The band gap of Li2S3N2O3 (C2) is to be brought to 0.21 eV, within 0.01 eV. The required strain along [100] under uniaxial stress is found by runs with LDA, done in the unnamed plane-wave code. Runs are possible only at -1, 0, +1 and +2 %.

First, 0 % is tried. It gives 0.28 eV. This is too high. From one run, the direction is not known. So a second run is made at +2 %. It gives 0.41 eV.

From a linear estimate, the target is expected near -1.1 %. So -1 % is used, as the closest setting. The result is 0.21 eV. This is within the tolerance, and the search ends.